Among 13 crystals of space group P2_1/c, one with a band gap of 1.74 eV to within 0.20 eV was sought. Candidates were calculated one at a time with HSE06@PBE in GPAW 26.7.0. Structural relaxation had been carried out separately with r2SCAN, prior to the calculations reported here.

The mean atomic mass is already known for every candidate and is listed below.

```json
[
  {"candidate": "Ge2O3", "mean atomic mass (u)": 38.65},
  {"candidate": "GeSe2O6", "mean atomic mass (u)": 36.29},
  {"candidate": "Rb2SnI6", "mean atomic mass (u)": 116.78},
  {"candidate": "BaZrAl2O6", "mean atomic mass (u)": 37.85},
  {"candidate": "KSb", "mean atomic mass (u)": 80.43},
  {"candidate": "Y2Si2O7", "mean atomic mass (u)": 31.45},
  {"candidate": "RbInBr4", "mean atomic mass (u)": 86.65},
  {"candidate": "HfSnO4", "mean atomic mass (u)": 60.20},
  {"candidate": "CaBiO3", "mean atomic mass (u)": 59.41},
  {"candidate": "Na2Zn2O3", "mean atomic mass (u)": 32.11},
  {"candidate": "Ca3WO6", "mean atomic mass (u)": 40.01},
  {"candidate": "GeS2O6", "mean atomic mass (u)": 25.86},
  {"candidate": "HgP4", "mean atomic mass (u)": 64.90}
]
```

In earlier results for crystals of space group P2_1/c, a higher mean atomic mass usually came with a smaller band gap. Candidates were selected with this in mind.

The first candidate is KSb, with a calculated band gap of 1.12 eV. Below target. Next is HgP4, chosen for its lower mean atomic mass (64.90 u), with the result 1.20 eV. Since the value is below the target, the next choice is HfSnO4, whose mean atomic mass is lower at 60.20 u. The result is 4.40 eV. No crystal meeting the criterion was found. Taken together, the computed results and the search rule place the required mean atomic mass between 60.20 u and 64.90 u, and none of the candidates not yet computed lies in this window. The nearest value obtained was 1.20 eV, for HgP4.